The task is to find the biaxial strain in the (001) plane at which TaIrS4 (Pmn2_1) has a band gap of 0.279 eV, within 0.005 eV. I use PBE+D3(BJ) in GPAW 26.7.0 for the calculations. Keep in mind that the calculations cover just -0.8, 0, +0.8 and +1.6 %. Values in between were not computed.

My first run, at 0 %, gives 0.242 eV. The result falls short of the target, and a single run gives no direction. I therefore try +0.8 %, which yields 0.277 eV. That is close enough to 0.279 eV, and the search ends.